The candidates are 11 crystals that contain silicon. The goal is a minimum direct gap of 4.08 eV, within 0.10 eV. Each candidate is calculated separately with rev-vdW-DF2 in CP2K.

Earlier calculations provide the starting data. The table lists the volume per atom for each candidate.

```
candidate       volume per atom (Å³)
SiSnC2 (P-6m2)                  17.6
SiGe2 (P3m1)                    22.6
ZrSi5N8 (I-4)                   10.7
SiC (wurtzite)                  10.5
SiSnP2 (R3m)                    26.2
SiO2 (P3_121)                   12.4
SiC (P6_3mc)                    10.4
HfSi5N8 (I-4)                   10.6
Si3GeO8 (Cmmm)                   8.4
MgSiP2 (I-42d)                  21.0
SiSe2 (C222_1)                  28.5
```

Earlier results cover crystals that contain silicon. They show that a larger volume per atom mostly comes with a smaller minimum direct gap. The workflow uses this to pick candidates.

Candidate one is MgSiP2. It yields 1.41 eV.

The value is too low. SiC (wurtzite) is calculated next, because its volume per atom of 10.5 Å³ is smaller. The result is 4.08 eV.

This is the crystal the search was looking for. It was found after two runs.